## Setting the biaxial strain in the (0001) plane to reach a wanted band gap for ZnTe (wurtzite)

We want the biaxial strain in the (0001) plane that brings the band gap of ZnTe (wurtzite) to 1.027 eV, with a tolerance of 0.007 eV. To find it, we run calculations with LDA in PySCF at several settings. Keep in mind that the geometries come from an earlier relaxation with r2SCAN. Only the settings -1.2, 0, +1.2 and +2.4 % are open to us, so we work with these.

Run one is at +1.2 % and yields 0.981 eV.
We are below the target and need a second point to find the direction. At 0 %, the result is 1.024 eV.
That is close enough to the target of 1.027 eV, and we can stop.